The question addressed here is what biaxial strain in the (001) plane gives GaP (zinc blende) a minimum direct gap of 1.578 eV, allowing a deviation of 0.020 eV. It is answered by calculations with PBEsol in VASP. Results can be obtained at -1.5, -0.75, 0, +0.75 and +1.5 %, but not at intermediate or further settings.

A first calculation at −1.5 % gives a value of 1.897 eV. With the first run at the outermost setting and its value too high, only settings on the opposite side are left to consider. The next run, at 0 %, gives 1.820 eV.

Since the last change was in the correct direction but insufficient, +0.75 % is tried next and yields 1.698 eV. The last two runs, joined by a straight line, point to approximately +1.49 %. At +1.5 %, the closest available setting, the value is 1.579 eV. The result is within the tolerance, so no further runs are needed. The search required four runs in total.